Among 12 crystals that contain platinum, we look for one with a volume per atom of 12.4 Å³, to within 0.4 Å³. Candidates are calculated one after another with MACE-MPA-0 in MACE.

The table below lists the mean atomic mass of every candidate, known beforehand.

| candidate | structure | mean atomic mass (u) |
|---|---|---|
| CaPtO3 | Cmcm | 57 |
| NiCuPt | P3m1 | 106 |
| GdPtSn2 | P4/mmm | 147 |
| MnNi2Pt | Pmmm | 92 |
| LiPt8 | I4/mmm | 174 |
| PtSn4 | P4/nbm | 134 |
| Cu5Pt | C2/m | 85 |
| LaPt3B | P6/mmm | 147 |
| VPtSi | half-Heusler | 91 |
| MnFe3Pd2Pt2 | Pmmm | 103 |
| CoPt3 | Cu3Au type | 161 |
| Sc2Pt3Si2 | Pbam | 104 |

Among crystals that contain platinum, a higher mean atomic mass mostly goes with a larger volume per atom, as earlier results show. The search uses this to pick candidates. We start with Sc2Pt3Si2 and obtain 16.2 Å³. The value exceeds the target. A crystal with a lower mean atomic mass is next, CaPtO3 with 57 u, and it gives 11.8 Å³. The result is too low. With a higher mean atomic mass of 85 u, Cu5Pt is next and gives 12.7 Å³. Its value matches the target of 12.4 Å³ within the tolerance, so this is the crystal we were looking for.